The question is at which strain along [11-20] under uniaxial stress the minimum direct gap of WMoS4 (R3m) reaches 1.56 eV, within 0.01 eV. Calculations with vdW-DF-C09 in SIESTA are used to answer it. All calculations start from structures that had been relaxed with PBE+D3(BJ). Calculations are available only at 0, +1, +2 and +3 %.

Starting at +2 %, the calculation returns 1.51 eV. The target lies above this value. A second run at 0 % is needed to see which way the value moves. It returns 1.60 eV. Drawing a straight line through the two latest points places the target near +0.9 %. The run is made at +1 %, the nearest available setting, and gives 1.56 eV. This result is within the tolerance. No further run is needed.